This problem asks for the biaxial strain in the (100) plane that brings the mean nearest-neighbour distance of WMoSe4 (Pmma) to 2.535 Å, within 0.001 Å. Each run is a PBE+D3(BJ) calculation in GPAW 26.7.0. The settings for which runs can be made are limited to -2, -1, 0, +1 and +2 %. Values between or beyond these cannot be calculated.

The first run, at 0 %, gives 2.529 Å.
With the value too low, the choice of the next setting follows from physics: stretching a crystal usually moves its atoms apart. The run at +2 % gives 2.541 Å.
A linear estimate from the last two results places the target at about +1.0 %. The closest setting available, +1 %, gives 2.535 Å.
This result is acceptable within the tolerance, which ends the search.

All of the runs discussed above appear in the following table, in chronological order.

| strain (%) | mean nearest-neighbour distance (Å) |
|---|---|
| 0 | 2.529 |
| 2 | 2.541 |
| 1 | 2.535 |